# Search among crystals of space group P3m1 for a target density of states near the Fermi level

This search looked for a density of states near the Fermi level of 0.93 states/eV per atom, within 0.01 states/eV per atom, among 10 crystals of space group P3m1. The density of states near the Fermi level was computed candidate by candidate with PBEsol in GPAW 26.7.0.

Values of volume per atom for all candidates were available from earlier calculations and are tabulated below.

| candidate | volume per atom (Å³) |
|---|---|
| Zr3Al2MoN2 | 15.205 |
| Ga2BSb3 | 24.828 |
| AlCoCuIr | 12.577 |
| In2NiCu2Au | 15.081 |
| CoPtRuSi6 | 14.420 |
| Li2Ga2InAs | 19.197 |
| Ba2NiPtS6 | 21.694 |
| Ni3Si5P | 13.265 |
| AuBiTe2 | 35.462 |
| BeGeSb2 | 24.859 |

The choice of candidates followed a trend seen in earlier results for crystals of space group P3m1: where the volume per atom was larger, the density of states near the Fermi level was mostly lower. The search began with In2NiCu2Au, which gave 0.29 states/eV per atom. Since the value fell short of the target, AlCoCuIr was chosen for its smaller volume per atom of 12.577 Å³. Its result was 0.93 states/eV per atom. This crystal met the target, so the search stopped here.